# Selection from crystals that contain calcium by Debye temperature

A crystal with a Debye temperature of 490.5 K, within 10.0 K, was sought among 15 crystals that contain calcium. The Debye temperature was calculated for one candidate after another with PET-OMat-S in UPET. The mean atomic mass is already known for every candidate and is listed below:

<table>
<tr><th>candidate</th><th>structure</th><th>mean atomic mass (u)</th></tr>
<tr><td>CaIn2Si2</td><td>P4mm</td><td>65.18</td></tr>
<tr><td>Ca2GeSn</td><td>Amm2</td><td>67.87</td></tr>
<tr><td>Ca2CoWO6</td><td>Fm-3m</td><td>41.89</td></tr>
<tr><td>CaAg2Pt3</td><td>Cmmm</td><td>140.18</td></tr>
<tr><td>Sr4Ca2Li3Pt3</td><td>P1</td><td>86.39</td></tr>
<tr><td>Ca2TiVO6</td><td>P4/mmm</td><td>27.50</td></tr>
<tr><td>CaMg2Bi2</td><td>P-3m1</td><td>101.33</td></tr>
<tr><td>CaCr4CoO8</td><td>F-43m</td><td>31.07</td></tr>
<tr><td>CaIr2</td><td>cubic Laves</td><td>141.51</td></tr>
<tr><td>CaMg2P2</td><td>P-3m1</td><td>30.13</td></tr>
<tr><td>CaZn2CdO4</td><td>Amm2</td><td>43.41</td></tr>
<tr><td>BaCaLi2Bi2</td><td>P-3m1</td><td>101.54</td></tr>
<tr><td>CaCoNiSn2</td><td>I-4m2</td><td>79.02</td></tr>
<tr><td>CaGa2</td><td>cubic Laves</td><td>59.84</td></tr>
<tr><td>Ca2PBr</td><td>R-3m</td><td>47.76</td></tr>
</table>

For crystals that contain calcium, a higher mean atomic mass has been found in earlier results to go mostly with a lower Debye temperature. The choice was guided by this. The search was started with BaCaLi2Bi2, which gave 213.7 K. To bring the result up, Ca2TiVO6 was taken next, as its mean atomic mass of 27.50 u is lower. It gave 584.5 K. From a straight line through the last two results, a mean atomic mass of about 46.27 u would be needed. Ca2PBr, with 47.76 u, is the closest of those left and gave 293.1 K. The last two results, joined by a straight line, reach the target at a mean atomic mass of about 34.04 u. The candidate nearest to this, CaCr4CoO8 (31.07 u), gave 519.2 K. To bring the result down, Ca2CoWO6 was taken next, as its mean atomic mass of 41.89 u is higher. It gave 487.5 K. This agrees with the target of 490.5 K within the tolerance, and the search was concluded with this crystal. In total, five runs were made.